**CdTe (zinc blende): adjusting the share of Te replaced by S to reach a set mean nearest-neighbour distance**

The task in this exercise is to find the share of Te replaced by S that brings the mean nearest-neighbour distance of CdTe (zinc blende) to 2.8741 Å, to within 0.0100 Å, using PBE as implemented in SIESTA 5.4.2. Calculations are available only at the following settings: 0, 25, 50, 75 and 100 %.

A first calculation at 50 % returns 2.6718 Å.

So far the value is below the target. A second point at 0 % gives 2.8707 Å.

We have reached the target of 2.8741 Å within the tolerance, so we stop.